### Screening crystals that contain bismuth for a given band gap

Target: a band gap of 0.592 eV, within 0.100 eV. Candidates: 11 crystals that contain bismuth. Method: PBEsol in VASP, one candidate per run. From earlier calculations, the formation energy is known for each candidate. The values are:

| candidate | structure | formation energy (eV/atom) |
|---|---|---|
| K4NbBiCl12 | R-3m | −1.5573 |
| GeBi2Te2S2 | Imm2 | −0.1334 |
| CsZr2BiO6 | P4/mmm | −2.5851 |
| AlBBiAs | R3m | 0.2043 |
| AlBiO3 | R3 | −2.0248 |
| Bi2TeCl2O | P-4m2 | −0.4329 |
| AlBiO3 | R-3c | −2.1948 |
| Pd3Bi2S2 | R-3m | −0.3449 |
| MgBi2 | Cmcm | −0.0818 |
| BiSb | zinc blende | 0.3177 |
| NaHf2BiO6 | I-42m | −2.7353 |

The search is guided by earlier results for crystals that contain bismuth, in which a higher formation energy mostly came with a smaller band gap.

The calculation for NaHf2BiO6 comes first and yields 2.356 eV. Too high. A crystal with a higher formation energy is chosen, Bi2TeCl2O (−0.4329 eV/atom), and gives 0.287 eV. Too low. A crystal with a lower formation energy is chosen, K4NbBiCl12 (−1.5573 eV/atom), and gives 0.697 eV. No match was found in this search. Based on the computed values and the rule used to pick candidates, the crystal sought should have its formation energy between −1.5573 eV/atom and −0.4329 eV/atom. The untried candidates all lie outside this range. K4NbBiCl12 came closest, with 0.697 eV.